ScB2 (P6/mmm): setting the Fermi velocity by pressure

The question is which pressure brings the Fermi velocity of ScB2 (P6/mmm) to 6.05 ×10⁵ m/s, within 0.01 ×10⁵ m/s. Calculations with PBE in VASP answer it. The available settings are 0, 3, 6 and 12 GPa. No others can be run.

First setting: 0 GPa. Result: 5.97 ×10⁵ m/s. The first setting lay at the edge of the range. The resulting value was too low. The search could only continue in one direction. It continued with 3 GPa. The value there is 6.01 ×10⁵ m/s. The linear estimate from the last two runs is about 6.0 GPa. The closest setting on offer is 6 GPa. The result is 6.05 ×10⁵ m/s. This matches the target within the tolerance. The search ends here.